Calculations with PBEsol in the unnamed code, made for one candidate at a time, are used to identify which of 12 films with (11-20) faces has a surface energy of 3.43 J/m², within 0.10 J/m². Earlier calculations give the mean nearest-neighbour distance of each candidate, as listed below.

```
candidate,crystal structure,film,mean nearest-neighbour distance (Å)
CsVBr3(11-20),P6_3/mmc,14.9 Å,2.78
Ga5AsP4(11-20),R3m,3.9 Å,2.30
ZnMoN2(11-20),P6_3/mmc,4.3 Å,1.89
HfB2(11-20),P6/mmm,9.4 Å,2.00
Cd2TeSe(11-20),P3m1,11.1 Å,2.65
GePb2C(11-20),R3m,4.0 Å,2.33
MgCdSeS(11-20),P3m1,12.5 Å,2.47
CdPbSeS(11-20),R3m,8.3 Å,2.59
NaBiO3(11-20),R-3,11.2 Å,2.12
AlGaIn2Sb4(11-20),P3m1,6.7 Å,2.71
SnPb3O6(11-20),R-3,8.9 Å,2.11
TiTaWC3(11-20),P3m1,6.2 Å,2.07
```

Guided by earlier results for films with (11-20) faces, in which a larger mean nearest-neighbour distance mostly came with a lower surface energy, the search picks its candidates accordingly.

The first candidate is AlGaIn2Sb4(11-20), with a calculated surface energy of 0.44 J/m². A smaller mean nearest-neighbour distance is needed after this low result, and TiTaWC3(11-20), at 2.07 Å, is calculated next, giving 3.38 J/m². With this value inside the tolerance, the search is complete after two runs.